The question here is which of 13 crystals of space group Cc that contain tellurium has a mean nearest-neighbour distance of 2.608 Å, within 0.010 Å. The mean nearest-neighbour distance is calculated one candidate at a time with r2SCAN in VASP. Each candidate's mean atomic mass is known in advance and appears in the table below.

| candidate | mean atomic mass (u) |
|---|---|
| SiGeSnTe6 | 109 |
| InAgTeSe | 107 |
| AlGaTeSeS | 67 |
| InCuTeS | 85 |
| Cu2SnTe3 | 105 |
| MgCd2TeS2 | 73 |
| Zn2Cd2SnTe5 | 111 |
| Ga2Te3 | 104 |
| Ga2Te2Se | 95 |
| Cu2HgSiTe3Se | 102 |
| Li2SnTe3 | 86 |
| AlAgTeS | 74 |
| AlGaTeS2 | 58 |

Previous results for crystals of space group Cc that contain tellurium indicate that the mean nearest-neighbour distance is mostly larger where the mean atomic mass is higher. This relation guided the search.

Starting with AlGaTeSeS, the mean nearest-neighbour distance comes out as 2.376 Å.

Since the result is below the target, a crystal with a higher mean atomic mass is chosen next. This is Cu2HgSiTe3Se, whose mean atomic mass is 102 u, and it gives 2.497 Å.

This is too low, so the next candidate has a higher mean atomic mass: Zn2Cd2SnTe5, with 111 u. It gives 2.721 Å.

Since the result is above the target, a crystal with a lower mean atomic mass is chosen next. This is Ga2Te3, whose mean atomic mass is 104 u, and it gives 2.606 Å.

This matches the target of 2.608 Å within the tolerance, so the search among the crystals ends here.